Our goal here is a lattice parameter a of 5.9402 Å for CsF (rock salt), within 0.0200 Å. We vary the share of Cs replaced by Rb and calculate each setting with PET-OMAD-S in UPET 0.3.1. The settings we can actually compute are 0, 25, 50, 75 and 100 %, and that is the full list.

We begin with 50 %, which gives 5.7981 Å. We're below the target, but with a single run we can't tell which direction helps. So we run at 75 % and get 5.7127 Å. The linear estimate from the last two runs puts the target at about 8 %. So we go to 0 %, the nearest setting we have, which gives 5.9458 Å. That is within the tolerance, so we stop here after three runs.

Here are all the runs we just went through, in the order we made them.

| share replaced (%) | a (Å) |
|---|---|
| 50 | 5.7981 |
| 75 | 5.7127 |
| 0 | 5.9458 |